Screening of crystals of space group P4_32_12 for a target band gap

It is to be found which of 9 crystals of space group P4_32_12 reaches a band gap of 1.4 eV to within 0.2 eV. For this, PBEsol calculations in VASP are run on one candidate at a time.

For each candidate, the mean nearest-neighbour distance has been determined in earlier calculations. These values are collected in the table below.

| candidate | mean nearest-neighbour distance (Å) |
|---|---|
| Cu2S | 2.2642 |
| Na2Zn2O3 | 2.0389 |
| TeO2 | 1.9184 |
| Sn | 2.8677 |
| CO2 | 1.3742 |
| HgP2 | 2.2819 |
| Ba3Sn2 | 3.2813 |
| SiO2 | 1.6200 |
| CdP2 | 2.2894 |

Earlier results for crystals of space group P4_32_12 show that those with a larger mean nearest-neighbour distance mostly have a smaller band gap. This trend is used to guide the choice of candidates.

A first calculation was made for Cu2S, giving 0.6 eV. To bring the result up, a candidate with a smaller mean nearest-neighbour distance is needed. The next calculation is for Na2Zn2O3, with a mean nearest-neighbour distance of 2.0389 Å, and gives 1.3 eV. The result matches the target, 1.4 eV, and this crystal is accepted. The search is completed after two runs.